The mean nearest-neighbour distance of MgZnO2 (P4/mmm) should come to 2.083 Å (tolerance 0.003 Å). The biaxial strain in the (001) plane is varied, and each setting is calculated with r2SCAN in GPAW. We can set up runs at 0, +1, +2 and +3 % and at no other setting.

Starting at 0 %, the calculation gives 2.118 Å. Too high on the first run, which already used an extreme setting. The remaining choices all lie on one side. Trying +2 %: 2.083 Å. That is within the tolerance of the target, so the search stops here.